Finding the right share of Ge replaced by Sn for a target band gap of Si2Ge (I-4m2)

At what share of Ge replaced by Sn is the band gap of Si2Ge (I-4m2) equal to 0.603 eV, within 0.010 eV? We settle this with r2SCAN calculations in GPAW 26.7.0. Calculations can be done at 0, 25, 50, 75 and 100 % and at no other settings.

We start at 75 % and get 0.491 eV.

The value is too low, and one run alone does not show the direction, so we add a run at 100 %. Result: 0.432 eV.

Going by a straight line through the two latest runs, the target sits at about 28 %. We run at 25 % and obtain 0.631 eV.

The runs at 25 % and 75 % fall on either side of the target. A run at 50 %, in between, gives 0.607 eV.

That meets the target, so we stop after four runs.

An interpolation between the runs puts the exact 0.603 eV at about 50.9 %.